Which biaxial strain in the (001) plane puts the density of Fe2NiPt5 (I4/mmm) at 17.33 g/cm³, allowing 0.03 g/cm³ either way? Runs with r2SCAN+rVV10 in the unnamed code provide the answer. Runs were possible at a fixed set of values, namely -3.6, -2.4, -1.2 and 0 %.

The search begins at 0 %, which gives 16.96 g/cm³.

The value stands too low at this point. Because stretching a crystal usually lowers its density, the right move is clear. The search goes to -2.4 %. There it finds 17.32 g/cm³.

This meets the target closely enough, and the search ends.